Setting the band gap of AuBr (single layer) by adjusting the biaxial strain in its plane

At what biaxial strain in its plane does AuBr (single layer) reach a band gap of 2.10 eV, to within 0.01 eV? Calculations with PBE in VASP 6.6.1 answer this. The runs are restricted to -1, 0, +1 and +2 %. No other settings can be used.

The search begins with a run at 0 %, giving 2.16 eV. This is above the target. With only one point, the direction is not yet clear, so we try -1 % next, which gives 2.11 eV. That is within the tolerance, and the search is complete.